The question considered here is which biaxial strain in the (001) plane gives GaInP2 (Cm) an in-plane stress of 1.290 GPa, to within 0.100 GPa. It is answered with PBEsol calculations carried out in VASP. The set of settings at which calculations were possible is limited to -1, -0.5, +0.5 and +1 %.

Calculated at -0.5 %, the value is -0.660 GPa. Given that the present result is too low, and given that more stretching needs more tensile stress, the appropriate next setting is +0.5 %. It gives 0.643 GPa. A linear estimate from the last two runs places the target near +1.00 %. The closest setting that can be used is +1 %, and there the value is 1.271 GPa. The result is therefore within the tolerance, and the search concludes.